ZrMn2Ru4Mo (R-3m): finding the right biaxial strain in the (0001) plane for a target volume per atom

Take ZrMn2Ru4Mo (R-3m). Which biaxial strain in the (0001) plane gives it a volume per atom of 14.347 Å³, to within 0.030 Å³? We'll find out by running PBEsol in GPAW. We can't pick any setting we like. We can run at -1.5, -0.75, 0, +0.75 and +1.5 %, and only there.

First run: +0.75 %. Result: 14.564 Å³. Right now we are too high. Here is the physics: stretching a crystal usually gives it more volume. That points to 0 %. The result is 14.430 Å³. Put a straight line through those two points. The target sits at roughly −0.46 %. We run −0.75 %, the nearest setting, and get 14.299 Å³. So the search ends without a match. The target is 14.347 Å³. It sits between −0.75 % and 0 %. There is no setting between those two. The best we have is −0.75 %, which gives 14.299 Å³. A linear estimate puts the target at about −0.48 %.